A search of crystals of space group Cmcm for a given Debye temperature

Target: a Debye temperature of 447.26 K, within 9.00 K, among 11 crystals of space group Cmcm. Method: SevenNet-l3i5 in SevenNet 0.13.0, one candidate per run.

The mean atomic mass of each candidate is already known and is listed below.

| candidate | mean atomic mass (u) |
|---|---|
| YBiSeO2 | 82 |
| Sb3N5 | 54 |
| SrZnTeO | 74 |
| Ru2Re | 129 |
| ZnSi2O5 | 25 |
| YAlGa | 62 |
| InCuAu | 125 |
| Fe2Ni | 57 |
| ZrSi | 60 |
| LuRe2SiC | 117 |
| Hf3Co2Ge3 | 109 |

In earlier results for crystals of space group Cmcm, those with a higher mean atomic mass mostly had a lower Debye temperature. This trend is used to decide which candidate to try next.

SrZnTeO is calculated first, and its Debye temperature is 237.94 K. Since the value is too low, the next crystal should have a lower mean atomic mass. The choice is ZnSi2O5, at 25 u, and it yields 645.20 K. A straight line through the last two results puts the target at a mean atomic mass of about 49 u. Of the remaining candidates, Sb3N5 comes nearest (54 u), and it gives 448.47 K. With this the search is complete. This crystal meets the target of 447.26 K within the tolerance.